I went looking among 10 crystals that contain tellurium for one with a density of 5.083 g/cm³ (tolerance 0.200 g/cm³), running GPAW with LDA on one candidate after another.

Here are the candidates with their mean atomic mass, which I had beforehand:

```
candidate           mean atomic mass (u)
W2Te2SeS (P3m1)                   122.32
Cd2TeS (P-4m2)                     96.12
ZnHgTeSe (R3m)                    118.14
MgTe (P6_3/mmc)                    75.95
ZrWTeSe3 (P3m1)                   106.60
MgTe (zinc blende)                 75.95
Be2TeSe (Cm)                       56.15
NbCu3Te4 (P-43m)                   99.24
Cd4TeO7 (F-43m)                    57.44
HgPb2Te3 (P-3m1)                  166.30
```

For crystals that contain tellurium, previous results suggest that a higher mean atomic mass tends to mean a higher density, and I picked candidates accordingly.

For ZrWTeSe3, my first calculation, I got 8.027 g/cm³.

That was too high. I tried Cd4TeO7 next, with a mean atomic mass of 57.44 u, which is lower, and found 6.144 g/cm³.

The result exceeded the target, and a candidate with a lower mean atomic mass was chosen, Be2TeSe at 56.15 u. This gave 4.948 g/cm³.

Be2TeSe meets the target with 4.948 g/cm³. It took three runs.